For Si (diamond), the share of Si replaced by Ge is varied until the longitudinal speed of sound is 5.3 km/s within 0.1 km/s. Each run is a PBEsol calculation in the unnamed code. Runs are possible only at 0, 25, 62.5, 87.5 and 100 %.

Run one is at 25 % and gives 7.3 km/s.

The result lies above the target, so a second run at 0 % is needed to find the direction. It gives 8.7 km/s.

Drawing a straight line through the last two results puts the target near 61 %. Next run at 62.5 %, the nearest available, gives 5.9 km/s.

A straight line through the last two runs reaches the target at about 76 %. The nearest available setting is 87.5 %, which gives 5.3 km/s.

Target reached within the tolerance after four runs, so no further runs are needed.